Which share of O replaced by N gives YNbO4 (C2/c) a gap between filled and empty levels of 2.00 eV, within 0.02 eV? To find out, we calculate the gap between filled and empty levels with HSE06@PBE in GPAW 26.7.0 at several settings. Before these calculations, the structures were relaxed with a different method, r2SCAN. The choice is restricted to 0, 3.12, 6.25 and 12.5 %, since these are the only settings at which a run can be made.

The first run, at 3.12 %, gives 2.05 eV. We are above the target, and one run cannot show the way. A second run, at 0 %, gives 5.65 eV. That step moved us away from the target. We therefore try 12.5 %, on the other side, and obtain 1.69 eV. With the target between the values at 3.12 % and 12.5 %, the next setting is 6.25 %. There we find 2.01 eV. This result lies within the tolerance, which completes the search.

To keep track of the procedure, the table below shows every run in turn, from the first to the last.

```
share replaced (%)  gap between filled and empty levels (eV)
3.12                                                    2.05
0                                                       5.65
12.5                                                    1.69
6.25                                                    2.01
```